At which pressure does the volume per atom of AlCuO2 (P6_3/mmc) come to 9.52 Å³, within 0.03 Å³? We answer this with PBEsol calculations in VASP 6.6.1. Runs are available at 0, 4, 8 and 12 GPa and at no other setting.

We start at 0 GPa and obtain 9.93 Å³. With the value too high, the study turns to the side that the physics favours, because pressure lowers the volume per atom. It runs 4 GPa and obtains 9.71 Å³. The linear estimate from the last two runs points to about 7.5 GPa, so we run at 8 GPa, the closest available setting. It yields 9.52 Å³. The value is close enough to the target, so the search concludes after three runs.